A step-by-step screen of crystals that contain zirconium for a wanted basal-plane phonon-limited resistivity at 300 K

Suppose we need a crystal with a basal-plane phonon-limited resistivity at 300 K of 11.24 μΩ cm, within 1.00 μΩ cm, and we have 9 crystals that contain zirconium to choose from. The basal-plane phonon-limited resistivity at 300 K is calculated with PBEsol in the unnamed plane-wave code, one candidate at a time. For each candidate we also know the Drude plasma energy from previous calculations. These values are collected in the following table.

| candidate | Drude plasma energy (eV) |
|---|---|
| ZrMoC2 (P-6m2) | 3.17 |
| ZrCu2Si2 (I4/mmm) | 3.11 |
| ZrHfN2 (R-3m) | 8.23 |
| Zr2C (CdI2 type) | 3.22 |
| Zr2TiIn (P4/mmm) | 4.22 |
| ZrVN (P4/nmm) | 4.97 |
| ZrHf2CN2 (P3m1) | 6.98 |
| Zr3CN2 (I4/mmm) | 6.51 |
| Zr2AlN (R-3m) | 3.94 |

Earlier work on crystals that contain zirconium shows a trend that helps here, since a higher Drude plasma energy tends to come with a lower basal-plane phonon-limited resistivity at 300 K. Following this trend, we can pick the next candidate more sensibly.

For ZrMoC2, the first candidate, the result is 37.40 μΩ cm.

Since the result is too high, the next candidate should have a higher Drude plasma energy. ZrHf2CN2, at 6.98 eV, gives 12.84 μΩ cm.

The result is too high. Following our rule, we turn to ZrHfN2, which has a higher Drude plasma energy of 8.23 eV, and obtain 12.11 μΩ cm.

Since this result falls within the tolerance, we have found the crystal that matches 11.24 μΩ cm, after three runs.